Sought here is the thickness of a film with (100) faces at which KAg2AsO4 (I-42m) attains a mean nearest-neighbour distance of 1.9454 Å, within 0.0010 Å, as calculated with r2SCAN+D4 in the unnamed plane-wave code. For this search, the permitted settings are 5.9, 8.8, 11.8 and 14.7 Å and no others.

The search begins at 14.7 Å, which gives 1.9694 Å. A value that is too high, from a first run at an extreme setting, leaves settings on one side only. Next in line was 8.8 Å, which gave 1.9610 Å.

Right direction, not far enough. Going further, to 5.9 Å, gives 1.9460 Å. Since the result falls within the tolerance of the target, the search ends.

Below, the runs appear in the sequence in which they were carried out.

```
thickness (Å)  mean nearest-neighbour distance (Å)
14.7                                        1.9694
8.8                                         1.9610
5.9                                         1.9460
```